In this example we search for a value of the biaxial strain in the (001) plane. At that value, the mean nearest-neighbour distance of Si4SnC5 (I-4m2) should be 1.9411 Å, give or take 0.0010 Å. We use PBE in Quantum ESPRESSO 7.5 for every run. Keep in mind that only a few settings are available. They are -1.5, -0.75, 0, +0.75 and +1.5 %.

At 0 %, the first calculation yields 1.9340 Å. The current value is too low. Here the physics helps, since stretching a crystal usually moves its atoms apart. The next setting is therefore +1.5 %. It gives 1.9471 Å.

A straight line through the two latest points crosses the target at roughly +0.81 %. So we go to +0.75 %, the nearest setting. This gives 1.9405 Å. The result is close enough to the target of 1.9411 Å. We can stop the search now.